The aim is to find, among 15 crystals of space group R-3m that contain carbon, a crystal whose Fermi velocity is within 0.20 ×10⁵ m/s of 6.89 ×10⁵ m/s. Each candidate is calculated in turn with PBE in GPAW. The mean atomic mass of each candidate is already known:

```
candidate,mean atomic mass (u)
CrMoC2,43.0
NbVC2,42.0
ZrTaC2,74.0
ZrMoC2,52.8
ZrVC2,41.5
Ti2CN,30.4
Ti2C,35.9
Hf2CN,95.7
Hf2SiC,99.3
HfMoC2,74.6
NbCrC2,42.2
NbWC2,75.2
Zr2CN,52.1
Zr2CO,52.6
Nb2CO,53.5
```

For crystals of space group R-3m that contain carbon, earlier results indicate that the Fermi velocity is mostly higher where the mean atomic mass is higher. This guides the choice.

The first candidate, Zr2CO, gives 6.54 ×10⁵ m/s.

The value falls short of the target, so ZrMoC2, with a higher mean atomic mass of 52.8 u, comes next and gives 4.86 ×10⁵ m/s.

Contrary to the rule of thumb, the result moved away from the target with ZrMoC2. Factors other than the mean atomic mass play a role, and we go on. Being too low, the result calls for a higher mean atomic mass. NbWC2, with 75.2 u, gives 6.91 ×10⁵ m/s.

It is thus the crystal sought, identified after three runs.